# Setting the lattice parameter b of Bi2Se3 (R-3m) by adjustment of share of Se replaced by S

At which share of Se replaced by S does the lattice parameter b of Bi2Se3 (R-3m) come to 4.083 Å, within 0.006 Å? Calculations with r2SCAN+D4, performed in the unnamed code, are used to answer this. Calculations are available only at the following settings: 0, 16.7, 50, 83.3 and 100 %.

The starting point is 83.3 %. The result there is 4.039 Å. With the value too low and only one run available, the correct direction is unknown. A run at 16.7 % gives 4.127 Å. The linear estimate based on the last two runs is approximately 50 %. The closest setting that can be used is 50 %, and it yields 4.082 Å. This satisfies the tolerance, and the search is concluded.